**Finding the strain along [001] under uniaxial stress that gives ZnS (zinc blende) a target transverse strain**

We look for the strain along [001] under uniaxial stress at which ZnS (zinc blende) has a transverse strain of -0.4 %, within 0.1 %, using vdW-DF3-opt1 calculations in Quantum ESPRESSO. Calculations are available only at the following settings: -2, -1, +1 and +2 %.

The search begins at +2 %, with a result of -0.7 %.

The value so far is too low. Since a crystal that is stretched in one direction usually shrinks across it, the next run moves to +1 %, which gives -0.4 %. The run at +1 % gives -0.4 %, which meets the target. That ends the search after two runs.